# Search over share of Sb replaced by P for a set lattice parameter a of InSb (I-4m2)

Target: a lattice parameter a of 4.67 Å for InSb (I-4m2), within 0.02 Å. To get there, the share of Sb replaced by P is changed and each run is calculated in the unnamed plane-wave code with r2SCAN. We can set up runs at 0, 33.3, 66.7 and 100 % and at no other setting.

First run at 33.3 %: 4.51 Å. With the value below target, the next run goes to 0 % to see the trend. It gives 4.68 Å.

This meets the target of 4.67 Å. Search ends. An interpolated estimate for exactly 4.67 Å is about 2.0 %.